**Ta2WMoSe8 (Pmm2): reaching a target volume per atom by varying the biaxial strain in the (010) plane**

The question here is at which biaxial strain in the (010) plane the volume per atom of Ta2WMoSe8 (Pmm2) reaches 20.916 Å³, within 0.060 Å³. Calculations with PBE+D3(BJ) in VASP 6.6.1 answer it. Keep in mind that we can only run the calculations at 0, +1.2, +2.4 and +3.6 %, so the answer has to be one of those settings.

A first run at 0 % gives 20.505 Å³.

The current result is too low, and stretching a crystal usually gives it more volume. Putting those two together, the next setting to try was +1.2 %. It gave 20.889 Å³. This is close enough to the target of 20.916 Å³, and the search ends after two runs.